Using UPET with PET-MAD-S 1.6, we go through 13 crystals of space group P-3m1, one at a time, to find a Debye temperature of 343.8 K within 20.0 K. For each candidate, the mean nearest-neighbour distance is known from earlier calculations and appears below.

| candidate | mean nearest-neighbour distance (Å) |
|---|---|
| CaCd2P2 | 2.69 |
| Ba3ZrSn2O9 | 2.24 |
| Li5AgCl6 | 2.58 |
| GaAg9Sn2 | 2.92 |
| CsTlBr2 | 3.44 |
| SrHfB2C2 | 2.02 |
| Ti3V3Al2C4 | 2.17 |
| Zr3Mo3C2N4 | 2.26 |
| InAg2Au | 2.89 |
| Ba3TiSn2O9 | 2.19 |
| AlCu2Pt | 2.58 |
| Ru2SiGe | 2.52 |
| Ba3HfSn2O9 | 2.24 |

In earlier results for crystals of space group P-3m1, mean nearest-neighbour distance and Debye temperature mostly move in opposite directions: a larger mean nearest-neighbour distance tends to mean a lower Debye temperature.

For Ba3TiSn2O9, the first candidate, we obtain 547.0 K. We need to come down, so we try a larger mean nearest-neighbour distance: Li5AgCl6 at 2.58 Å, which gives 338.4 K. That lies close enough to 343.8 K, so this is the crystal the search was meant to find.